Finding the biaxial strain in the (10-10) plane that gives CdHgS2 (R3m) a chosen mean nearest-neighbour distance

Aim: find the biaxial strain in the (10-10) plane at which CdHgS2 (R3m) has a mean nearest-neighbour distance of 2.5872 Å, within 0.0008 Å. Method: SevenNet-l3i5, run in SevenNet 0.13.0. The available settings are -0.75, 0, +0.75 and +1.5 %, and no others.

The search begins at 0 %, which gives 2.5821 Å. The value so far is too low. Since stretching a crystal usually moves its atoms apart, the next setting is +1.5 %, on the side this points to. It gives 2.5922 Å. Drawing a straight line through the last two results puts the target near +0.76 %. At +0.75 %, the nearest available, the value is 2.5874 Å. That is within the tolerance, so the search ends here.